The task is to find, among 14 crystals of three elements, a crystal whose mean nearest-neighbour distance is 1.874 Å, within 0.030 Å. Each candidate is calculated in turn with SevenNet-l3i5+D3(BJ) as implemented in SevenNet.

Each candidate's mean atomic mass is available beforehand and is shown below.

```
candidate,structure,mean atomic mass (u)
Ga2SeS,R3m,62.62
YTaCl8,P2,55.35
Zn3Cd2Se5,R3m,81.58
ScTaO4,C2/c,48.32
HfTiBr8,P2,86.56
ZnSn2O3,Cmm2,58.47
HfTi3O8,Cm,37.51
GeSnO4,P-42_1m,42.56
Ga3InSe4,P3m1,79.98
In4Te5S,Cm,112.93
ZnCdTe2,R3m,108.25
PbZrO3,P4mm,69.28
TiGe3O8,Immm,32.81
Ge2SiN4,P2_1/m,32.77
```

Earlier results for crystals of three elements show a tendency for the mean nearest-neighbour distance to be larger when the mean atomic mass is higher. This is used to guide the selection.

We start with ScTaO4, which gives 1.947 Å. Because this is too high, the search moves to GeSnO4, a crystal with a lower mean atomic mass of 42.56 u. Its result is 1.940 Å. The value exceeds the target, so we turn to a lower mean atomic mass and calculate HfTi3O8 (37.51 u), which yields 1.884 Å. HfTi3O8 meets the target with 1.884 Å, after three runs.